Task: find, among 12 crystals of space group Imm2, a crystal whose Debye temperature is 478.69 K (tolerance 10.00 K). Method: MACE-MPA-0, program: MACE, one candidate per run.

The mean atomic mass is already known for each candidate and is listed below.

| candidate | mean atomic mass (u) |
|---|---|
| Mg3TeSeS | 52 |
| Mg7Se6S | 48 |
| Cd2MoC2 | 69 |
| Zr3HfNbN5 | 62 |
| In4BAsP4 | 67 |
| GaIn2Sb2P | 96 |
| SiGeSn2O8 | 39 |
| Al3SbAsP | 51 |
| Hf2GeC | 110 |
| Ge2SeS3 | 53 |
| Al3As2P | 44 |
| Co3Tc | 68 |

Earlier results for crystals of space group Imm2 show that those with a higher mean atomic mass mostly have a lower Debye temperature. This guides the choice of the next candidate.

Hf2GeC is calculated first and gives 287.47 K. The last result is too low, so the next candidate has a lower mean atomic mass: Co3Tc, with 68 u. It gives 485.61 K. The result is within the tolerance, so this is the crystal that was looked for.